**Which of the crystals that contain arsenic has the wanted elastic constant C44**

We search 11 crystals that contain arsenic for one with an elastic constant C44 of 55 GPa. A deviation of up to 2 GPa is accepted. Each candidate is calculated in turn with PBEsol+D3 in SIESTA 5.4.2.

For each candidate, earlier calculations provide the volume per atom. The table collects these values.

```
candidate              volume per atom (Å³)
Ca2AsCl (R-3m)                         25.0
Al2SbAs (P3m1)                         26.0
AlTlAsP (R3m)                          24.7
Sr2Au2AsP (P-6m2)                      22.9
As2Te2Se (R-3m)                        25.7
AlGa2As3 (P3m1)                        22.7
LiZnAs (half-Heusler)                  16.5
Ga3BAs4 (P-43m)                        20.1
Al3SbAsP (P3m1)                        24.0
CuAsN2 (I-42d)                         11.1
InAs (zinc blende)                     28.0
```

For crystals that contain arsenic, earlier results link volume per atom and elastic constant C44. When the volume per atom is larger, the elastic constant C44 is mostly lower. This guides the search. First, Al3SbAsP is calculated. Its elastic constant C44 is 31 GPa. This result is too low. A crystal with a smaller volume per atom is tried next. That is Ga3BAs4, with a volume per atom of 20.1 Å³. It gives 64 GPa. A straight line through the last two results puts the target at a volume per atom of about 21.2 Å³. Among the remaining candidates, AlGa2As3 comes nearest, at 22.7 Å³. It gives 37 GPa. The search ends here without a match. The results so far, together with the rule that guided the search, place the wanted volume per atom between 20.1 Å³ and 22.7 Å³. None of the untried candidates has a volume per atom in that range. The closest result was that of Ga3BAs4, at 64 GPa.